Using PBEsol in SIESTA, we calculate the formation energy of 8 crystals that contain titanium one by one until we find a formation energy of -2.6104 eV/atom within 0.1000 eV/atom.

From earlier calculations we have the following values of mean nearest-neighbour distance for the candidates.

| candidate | structure | mean nearest-neighbour distance (Å) |
|---|---|---|
| LaTiTaNbO8 | P2 | 1.98 |
| TiN | WC type | 2.14 |
| ZrTiO4 | P2/c | 1.95 |
| ZrTiO2 | P-6 | 2.09 |
| TiPtSi4 | Amm2 | 2.57 |
| ZrTiSi2 | Cmmm | 2.63 |
| TiZn2Co | Heusler | 2.55 |
| TiNbC2 | P4/mmm | 2.19 |

Earlier results for crystals that contain titanium show that those with a larger mean nearest-neighbour distance mostly have a higher formation energy. We use this to decide which candidate to try next.

For ZrTiO4, the first crystal we calculate, the formation energy is -3.3512 eV/atom. With the value too low, the next choice is TiN, which has a larger mean nearest-neighbour distance of 2.14 Å and gives -1.8234 eV/atom. Fitting a straight line to the last two results points to a mean nearest-neighbour distance of about 2.04 Å. The nearest candidate left is ZrTiO2 with 2.09 Å, and we find -2.8720 eV/atom. The search ends here without a match. From the results so far and the rule we used to guide the search, the crystal we want should have a mean nearest-neighbour distance between 2.09 Å and 2.14 Å, but none of the untried candidates falls in that range. The closest result was that of ZrTiO2, at -2.8720 eV/atom.